Which of 9 crystals of two elements had a maximum zone-centre phonon frequency without LO shift of 780 cm⁻¹, within 20 cm⁻¹? To find out, we calculated the maximum zone-centre phonon frequency without LO shift of one candidate at a time, using PBE+D3 in Quantum ESPRESSO. Before starting, we collected the known mean atomic mass of each candidate in a table.

```
candidate,structure,mean atomic mass (u)
KH,rock salt,20.1
LiAl3,Cu3Au type,22.0
MgS,rock salt,28.2
InN,rock salt,64.4
SiC,wurtzite,20.0
LiCl,wurtzite,21.2
AuCl,wurtzite,116.2
AgCl,rock salt,71.7
Mg2Pb,antifluorite,85.3
```

Among crystals of two elements, a higher mean atomic mass had mostly gone together with a lower maximum zone-centre phonon frequency without LO shift in earlier results. This pattern helped us decide which candidate to try. We started with LiCl. Its maximum zone-centre phonon frequency without LO shift was 385 cm⁻¹. Too low. We moved to a crystal with a lower mean atomic mass and chose SiC, at 20.0 u. Its result was 827 cm⁻¹. The last value was too high, so we looked for a higher mean atomic mass. With 20.1 u, KH fit, and it gave 456 cm⁻¹. The results and the rule behind the search told us that the wanted crystal should have a mean atomic mass between 20.0 u and 20.1 u. Since no candidate we had not yet tried lay in that range, we stopped there. Of the crystals we computed, SiC came closest, with a value of 827 cm⁻¹.